Which of 13 crystals of space group R3 that contain oxygen has a volume per atom of 10.26 Å³, within 0.20 Å³, is determined by calculating the volume per atom of one candidate at a time with MACE-MPA-0 in MACE 0.3.16.

The table below gives the known mean atomic mass of every candidate.

```
candidate  mean atomic mass (u)
Li2TiWO6                  34.16
Hf2InCuO6                 63.13
HfZn2SnO6                 52.40
YAlGaInO6                 39.64
LaAl2BiO6                 49.78
Na2VBiO6                  40.19
Sc3BiO6                   43.98
Al2SiSnO6                 29.68
ScAlO3                    23.99
LiTaNbHO6                 37.78
Y3InO6                    47.75
K2NbBiO6                  47.61
YAlO3                     32.78
```

Within crystals of space group R3 that contain oxygen, earlier results associate a higher mean atomic mass mostly with a larger volume per atom, which guides the choice.

The search begins with Li2TiWO6, which gives 10.54 Å³. This is above the target, so a crystal with a lower mean atomic mass is taken next: YAlO3, with a mean atomic mass of 32.78 u. It gives 11.84 Å³. For YAlO3, the result departs from the target instead of approaching it. This indicates that the mean atomic mass does not account for everything. The search continues nonetheless. As the result lies above the target, ScAlO3 is chosen next for its lower mean atomic mass of 23.99 u. It yields 10.26 Å³. The result agrees with the target of 10.26 Å³ within the tolerance, and this crystal is therefore the one that was sought.